Which pressure gives Na (bcc) a product of resistivity and mean free path of 12.4 ×10⁻¹⁶ Ω m², within 0.2 ×10⁻¹⁶ Ω m²? Runs with LDA (VWN) in FLEUR settle it. The crystal structures were relaxed beforehand with PBEsol. Calculations can be done at 0, 2, 4 and 8 GPa and at no other setting.

First run: 0 GPa, result 14.0 ×10⁻¹⁶ Ω m².

Starting at the extreme setting left a value that is too high. Every remaining setting lies on one side. The next run uses 2 GPa and gives 12.3 ×10⁻¹⁶ Ω m².

Close enough to the target. Search finished after two runs.

Interpolation puts the exact value of 12.4 ×10⁻¹⁶ Ω m² at about 1.88 GPa.